### Screening crystals of space group Pm-3m that contain selenium for a target volume per atom

Candidates: 11 crystals of space group Pm-3m that contain selenium. Target volume per atom 22.913 Å³ ± 0.300 Å³. One calculation per candidate, PET-OMat-S, UPET 0.3.1. Mean atomic mass is available for every candidate:

\begin{tabular}{lr}
\hline
candidate & mean atomic mass (u) \\
\hline
Pb4Se3S & 137.22 \\
K3SeF & 43.05 \\
NbSe & 85.94 \\
Ba4TeSe3 & 114.23 \\
In4Se3S & 91.03 \\
Zn4TeSe3 & 78.25 \\
Lu4Se3S & 121.11 \\
Mg3PbSe4 & 74.50 \\
La4Se3S & 103.08 \\
Li8SeS3 & 19.22 \\
Sn3PbSe4 & 109.90 \\
\hline
\end{tabular}

For crystals of space group Pm-3m that contain selenium, earlier results give a trend: where the mean atomic mass is higher, the volume per atom is mostly larger. The choice of candidates follows this.

Began with Zn4TeSe3, which gives 20.752 Å³.

To bring the result up, In4Se3S is calculated next, with a higher mean atomic mass of 91.03 u. It gives 25.316 Å³.

A line through the last two points gives mean atomic mass near 84.30 u. NbSe, at 85.94 u, is nearest. Result 21.694 Å³.

Search closed without a match. From the results so far and the rule guiding the search, the wanted crystal should have a mean atomic mass between 85.94 u and 91.03 u. None of the untried candidates falls in that range. Closest result: NbSe, at 21.694 Å³. Stopped after three runs.